### The formation energy of crystals of space group Pmm2 that contain cobalt and how to select by it

Using PBEsol calculations in the unnamed plane-wave code, one crystal at a time, we look among 11 crystals of space group Pmm2 that contain cobalt for a formation energy of -0.40 eV/atom, within 0.02 eV/atom.

For each candidate, the mean nearest-neighbour distance has been calculated before, and we gather these values in the table below.

| candidate | mean nearest-neighbour distance (Å) |
|---|---|
| CoAu2Pd3Sn2 | 2.7799 |
| MnCoNiPt | 2.4729 |
| Co5PdSi5Ge | 2.3343 |
| CoPdIrRuSi8 | 2.3600 |
| Na4Co4As3P | 2.4659 |
| CoNiPd2 | 2.5039 |
| CoPtIrRuSi8 | 2.3593 |
| Ti2Al3Co | 2.6257 |
| Ba2VCoO6 | 2.0204 |
| Nb5VCoRh | 2.5498 |
| CoNiIrRuSi8 | 2.3353 |

For crystals of space group Pmm2 that contain cobalt, earlier results indicate that mean nearest-neighbour distance and formation energy mostly rise together: those with a larger mean nearest-neighbour distance tend to have a higher formation energy. We let this steer the search.

1. The first candidate is Nb5VCoRh, and its formation energy comes out as -0.16 eV/atom.
2. We are above the target and therefore move to a smaller mean nearest-neighbour distance. For MnCoNiPt, at 2.4729 Å, we find -0.06 eV/atom.
3. Contrary to our rule of thumb, MnCoNiPt takes us further from the target. Clearly the mean nearest-neighbour distance does not decide everything, and the search goes on. Since the result is too high, we choose CoPdIrRuSi8, whose mean nearest-neighbour distance of 2.3600 Å is smaller. The calculation gives -0.46 eV/atom.
4. We are below the target and therefore move to a larger mean nearest-neighbour distance. For Na4Co4As3P, at 2.4659 Å, we find -0.38 eV/atom.

We have therefore found the crystal we were looking for, after four runs in total.